Which of the crystals that contain sulfur has the longitudinal speed of sound we want

I used r2SCAN+D4 in VASP 6.6.1 to find which of 8 crystals that contain sulfur reaches a longitudinal speed of sound of 3.9 km/s. The tolerance was 0.1 km/s, and each run covered one candidate. From earlier calculations we have the volume per atom for each candidate:

| candidate | volume per atom (Å³) |
|---|---|
| CdS (rock salt) | 20.09 |
| MgCdHg2Te3S (Pm) | 31.91 |
| BeS (zinc blende) | 14.32 |
| CdHg3Te3S (Pmm2) | 32.53 |
| MgS (zinc blende) | 22.36 |
| Mg3CdTe3S (Pmm2) | 30.51 |
| Cd2SeS (P4/mmm) | 21.49 |
| K4SeS (R-3m) | 35.48 |

For crystals that contain sulfur, earlier results link the two properties in opposite directions. Those with a larger volume per atom mostly have a lower longitudinal speed of sound. I picked candidates on that basis.

MgS came first. Its longitudinal speed of sound is 6.6 km/s. The result is above the target. I moved to a crystal with a larger volume per atom, MgCdHg2Te3S with 31.91 Å³. It comes out at 3.2 km/s. A straight line through the last two results puts the target at a volume per atom of about 29.94 Å³. Mg3CdTe3S comes nearest among those left, at 30.51 Å³. It gives 4.0 km/s. That settles it, after three runs in total.